At which pressure does the lattice parameter b of YScGaN3 (Imm2) equal 4.613 Å, within 0.004 Å? Calculations with r2SCAN in VASP 6.6.1 settle it. Settings are fixed in advance. They are 0, 2.5, 5, 7.5 and 10 GPa, and runs are possible at these only.

First run: at 0 GPa, the value is 4.694 Å. So far the result is too high. Since pressure usually shortens the lattice parameters, the search moves to 5 GPa. That run gives 4.649 Å. A straight line through the last two runs reaches the target at about 9.0 GPa. The nearest available setting is 10 GPa. It gives 4.610 Å. The result meets the target of 4.613 Å within the tolerance. The search stops after three runs.

The table lists all runs described above. They appear in the order they were made.

```
pressure (GPa)	b (Å)
0	4.694
5	4.649
10	4.610
```